The question is at which pressure the volume per atom of FeCo2Te4 (C2/m) reaches 19.2 Å³, within 0.1 Å³. I answer it with PBE calculations in VASP 6.6.1. The set of settings I can compute is fixed to 0, 2.5, 5 and 10 GPa, and no other setting can be checked.

My first calculation is at 0 GPa, with a result of 19.9 Å³. So far the value is too high. It is known that pressure lowers the volume per atom. I therefore choose 5 GPa as the next setting and obtain 18.7 Å³. From a straight line through the last two results, I expect the target near 2.9 GPa. At 2.5 GPa, the nearest setting I can use, the result is 19.2 Å³. This is close enough to 19.2 Å³, so no further run is needed.